### Setting the mean nearest-neighbour distance of SiGe (Pmm2) by adjusting the biaxial strain in the (001) plane

I ask at which biaxial strain in the (001) plane the mean nearest-neighbour distance of SiGe (Pmm2) reaches 2.4134 Å, within 0.0010 Å, and answer this with PBE calculations in GPAW. For this question I was limited to 0, +0.8, +1.6 and +2.4 %.

A first calculation at 0 % results in 2.4051 Å. At this point my result was too low. It is known that stretching a crystal usually moves its atoms apart, so the next setting I chose was +1.6 %, and it yielded 2.4214 Å. A linear estimate from the last two points gives about +0.81 %. I therefore run at +0.8 %, the nearest available setting, and get 2.4133 Å. This is close enough to 2.4134 Å to meet the tolerance, and I stopped there.